**The biaxial strain in the (0001) plane at which Cr7W6 (R-3m) reaches a given strain normal to the plane**

This part of the data set asks at which biaxial strain in the (0001) plane the strain normal to the plane of Cr7W6 (R-3m) reaches 0.710 %, within 0.100 %. The answer comes from calculations with PET-OMat-S in UPET. The data set contains runs for -1.5, -0.75, +0.75 and +1.5 %, and for no other settings.

A first run is made at -1.5 %. It gives 1.550 %. We know that a crystal that is stretched in a plane usually gets thinner across it. With the value so far too high, the next run is placed at -0.75 %. It gives 0.742 %. This is within the tolerance, and the search ends after two runs.